The task: among 11 films with (110) faces, find one whose electron affinity is 0.81 eV, within 0.10 eV. We run HSE06@PBE in GPAW for one crystal at a time. The crystal structures were relaxed beforehand with a different method, PBEsol.

Earlier calculations give the band gap of each candidate. Here they are.

| candidate | crystal structure | film | band gap (eV) |
|---|---|---|---|
| BeTe(110) | zinc blende | 17.8 Å | 2.2 |
| InAlSb2(110) | I-42d | 9.0 Å | 1.3 |
| Si3GeC2(110) | C222_1 | 9.1 Å | 1.0 |
| GeS2(110) | I-42d | 5.9 Å | 3.1 |
| Rb3I2Br(110) | P4/mmm | 12.1 Å | 4.3 |
| YN(110) | rock salt | 6.9 Å | 1.9 |
| Rb2Se3(110) | Cmc2_1 | 18.7 Å | 1.6 |
| Mg3Te2S(110) | – | 12 Å, S at the surface | 1.3 |
| Si4SbN3O2(110) | – | 9 Å, Sb at the surface | 1.2 |
| KF(110) | rock salt | 3.8 Å | 6.8 |
| Ca3BN3(110) | P4/mmm | 12.5 Å | 1.7 |

We can lean on earlier results for films with (110) faces. In those, crystals with a larger band gap mostly had a smaller electron affinity. The choice follows this trend. The first candidate is Rb2Se3(110). Its electron affinity comes out as 2.93 eV. This is too high, so we go to a crystal with a larger band gap. That is GeS2(110), with 3.1 eV. Its result is 4.28 eV. The result for GeS2(110) moved away from the target. That goes against the rule of thumb. So the band gap is not all that counts. The search goes on. We are above the target. So we look for a larger band gap. KF(110), at 6.8 eV, gives 0.83 eV. The search is over after three runs: this crystal is the one we were looking for.